# Finding the biaxial strain in the (001) plane that gives FeCo6Pt7 (P4/mmm) a desired density

At which biaxial strain in the (001) plane does the density of FeCo6Pt7 (P4/mmm) come to 16.389 g/cm³, within a tolerance of 0.006 g/cm³? To answer this, a series of EAM calculations was run in LAMMPS. Calculations are available only at -1.5, -1, -0.5 and 0 %, so the answer can be given only in terms of these settings.

The first setting tried is 0 %, which gives 16.358 g/cm³. It is established that stretching a crystal usually lowers its density. As the value found up to this point is too low, the search continued at -1 %, where the calculation gave 16.427 g/cm³. The last two runs, joined by a straight line, suggest that the target lies at about -0.45 %. The next run therefore uses -0.5 %, the nearest setting available, and gives 16.389 g/cm³. At -0.5 %, the calculation gives 16.389 g/cm³, which is close enough to 16.389 g/cm³, and the search therefore stops after three runs.